**Locating the wanted transverse speed of sound among crystals of space group Fmm2**

Among 10 crystals of space group Fmm2, the workflow seeks one with a transverse speed of sound within 0.08 km/s of 1.18 km/s, calculating the transverse speed of sound with PBEsol in the unnamed code for one candidate at a time.

Earlier calculations give the volume per atom of each candidate:

| candidate | volume per atom (Å³) |
|---|---|
| Cs4Ag3AuO4 | 26.205 |
| In2Ag2Te3Se | 31.483 |
| MgAg2GeSe2S2 | 23.465 |
| Nb4CN3 | 10.786 |
| ZrTa3Si2 | 16.452 |
| TiTa3Si2 | 15.620 |
| HfTa3Si2 | 16.302 |
| CdAg2GeSe2S2 | 23.915 |
| Cs2PtH3F3 | 18.839 |
| Co2SnPb3 | 19.560 |

Among crystals of space group Fmm2, earlier results show that a larger volume per atom mostly goes with a lower transverse speed of sound. This guides the choice of candidates. First, ZrTa3Si2 is calculated. Its transverse speed of sound is 3.30 km/s. Since the value is too high, the next candidate is Cs4Ag3AuO4, whose volume per atom is larger (26.205 Å³). Result: 1.25 km/s. This is the crystal being looked for. The search ends after two runs.